Finding the strain along [001] under uniaxial stress at which ZrO2 (P2_1/c) attains a chosen minimum optical phonon frequency

The aim here is to find at which strain along [001] under uniaxial stress the minimum optical phonon frequency of ZrO2 (P2_1/c) comes to 140.5 cm⁻¹, within 3.0 cm⁻¹. I answer this with LDA calculations in VASP. Calculations can be carried out only at the following settings: -2, -1, 0, +1 and +2 %.

I started the search at 0 %, which gave 117.7 cm⁻¹.

The result is too low, but one point cannot show the direction of change, so I added a run at +2 %. This gave 93.7 cm⁻¹.

A straight line through the last two runs reaches the target at about -1.9 %. The nearest available setting is -2 %, which gave 153.2 cm⁻¹.

A linear estimate from the last two runs places the target near -1.1 %. I therefore ran at -1 %, the closest setting available, and obtained 139.0 cm⁻¹.

With this value inside the tolerance, I stopped the search after four runs in total.